I am searching 10 films that contain tin for an ionisation energy of 5.716 eV, within 0.070 eV, calculating one candidate at a time with LDA in VASP. The crystal structures had been relaxed with PBEsol before these calculations.

Listing the band gap of each candidate, taken from calculations done before:

```
candidate        crystal structure             film  band gap (eV)
GeSn4Te5(11-20)               R-3m            8.8 Å           0.33
Ge2SnSe3(010)                   Cm            4.0 Å           0.99
Si2GeSn(11-20)                P3m1  6.1 Å, H-capped           1.79
Cd2SnO4(010)                  Pbam           10.0 Å           0.66
Sn3Te2Se(10-10)              P-3m1            7.6 Å           0.38
SiGe2Sn(11-20)                 R3m  8.2 Å, H-capped           0.95
MgSnO2(010)                 P2_1/m            5.3 Å           1.41
SnPb4Se5(110)               I4/mmm           12.1 Å           0.59
GeSn2C(100)                 Pmn2_1            7.8 Å           0.28
Li2SnO3(100)                Cmc2_1            5.0 Å           2.42
```

From what I have seen before for films that contain tin, the band gap and the ionisation energy tend to rise together. I pick candidates on that basis. I started with GeSn4Te5(11-20) and got 4.637 eV. That is too low, so next is a crystal with a larger band gap: MgSnO2(010), at 1.41 eV. It gives 4.758 eV. The result is below the target, so I picked Li2SnO3(100), with a larger band gap of 2.42 eV. Result: 6.519 eV. By a straight line through the last two points, the target lies at a band gap of about 1.96 eV. Of the candidates left, Si2GeSn(11-20) is closest with 1.79 eV. It gives 5.176 eV. The search turns up nothing further. What I have so far, together with the rule behind the search, places the wanted band gap between 1.79 eV and 2.42 eV. I have no untried candidate in that range. My closest result remains 5.176 eV, for Si2GeSn(11-20).